## Searching among crystals that contain ruthenium for a crystal with a chosen volume per atom

Target for this search: a volume per atom of 12.74 Å³, within 0.10 Å³, among 10 crystals that contain ruthenium. Candidates are calculated in turn with SevenNet-l3i5 in SevenNet 0.13.0. The mean atomic mass is already known for each candidate and is listed below.

```
candidate   structure  mean atomic mass (u)
La2TiRuO6      P4/mmm                  52.3
VFeRu2        Heusler                  77.2
VRuO4            Cmmm                  36.0
CoRu        CsCl type                  80.0
NiPtRu2          C2/m                 114.0
LiScRu2O6       I-42m                  35.0
RuPb2O4        I4/mmm                  82.8
CoNiRuGe6        P3m1                  72.7
Al2CoRu        P4/mmm                  53.5
TiIrRu2Si4         Pm                  69.3
```

For crystals that contain ruthenium, earlier results indicate that volume per atom is mostly larger where mean atomic mass is higher. The search uses this to pick candidates. The first candidate is NiPtRu2, with a volume per atom of 13.80 Å³. Since the result is too high, RuPb2O4 is chosen next for its lower mean atomic mass of 82.8 u, and it gives 14.46 Å³. That is further from the target than before, so the mean atomic mass of RuPb2O4 did not predict it well. The search continues. Since the result is above the target, Al2CoRu is chosen next for its lower mean atomic mass of 53.5 u. Its result is 12.69 Å³. The search is complete after three runs, since this crystal meets the target.